The task: find the biaxial strain in the (010) plane that gives LuGaAsP (Pmm2) a mean nearest-neighbour distance of 2.540 Å, within 0.002 Å. We calculate with PBE in SIESTA. We can run the calculation only at -1.6, -0.8, 0, +0.8 and +1.6 %.

At 0 % the calculation gives 2.530 Å.

Physics points the way here: stretching a crystal usually moves its atoms apart. With the value too low, we pick +0.8 %. The result is 2.540 Å.

This is close enough. We end the search here.